Among 15 crystals that contain platinum, one was sought with a band gap of 0.611 eV, within 0.040 eV. The LDA (VWN) calculations, run in FLEUR, took one candidate at a time. The atomic positions and cells came from an earlier relaxation with r2SCAN+D3(BJ).

The table gives the mean atomic mass of each candidate, known in advance.

| candidate | mean atomic mass (u) |
|---|---|
| TiPtTe4 (P2/m) | 126 |
| Pt3SnS8 (P-3m1) | 80 |
| HfPtTe4 (P2/m) | 147 |
| Zr2PtS6 (P-31m) | 63 |
| HfPtSe2S2 (P3m1) | 99 |
| PtO2 (CdI2 type) | 76 |
| Pt3TeSe5 (P3m1) | 123 |
| PtS2 (CdI2 type) | 86 |
| ZrPtSe2S2 (Pm) | 85 |
| PtMoTe2Se2 (P3m1) | 117 |
| TaPtS4 (P2/m) | 84 |
| PtSnS4 (P2/m) | 74 |
| Pt3Te4Se2 (R3) | 139 |
| PtSnSe2S2 (P2/m) | 89 |
| PtSe2 (CdI2 type) | 118 |

The choice of candidates drew on a pattern seen earlier in crystals that contain platinum: where the mean atomic mass was higher, the band gap was mostly smaller.

TiPtTe4 was calculated first. Its band gap came to 0.000 eV. The result fell short, so a crystal with a lower mean atomic mass came next. PtSnSe2S2, at 89 u, gave 0.653 eV. That was too high, so the next candidate had a higher mean atomic mass: HfPtSe2S2, with 99 u. It gave 0.393 eV. The search ended without a match. Judging by the results so far and the rule that had guided the search, the crystal we wanted should have had a mean atomic mass between 89 u and 99 u, yet none of the untried candidates fell in that range. The closest result, after three runs, was that of PtSnSe2S2, at 0.653 eV.